**A worked example: pressure and the Fermi velocity of CuSn (NiAs type)**

The task is to find the pressure at which CuSn (NiAs type) has a Fermi velocity of 11.825 ×10⁵ m/s. A result within 0.010 ×10⁵ m/s counts. We use r2SCAN in the unnamed code. Runs are possible at 0, 2, 4 and 6 GPa, and at no other setting.

We begin with a run at 4 GPa. It returns 11.919 ×10⁵ m/s.

Too high. We need a second point to see which way the value moves. At 2 GPa it is 11.825 ×10⁵ m/s. This is close enough to the target of 11.825 ×10⁵ m/s. We stop here.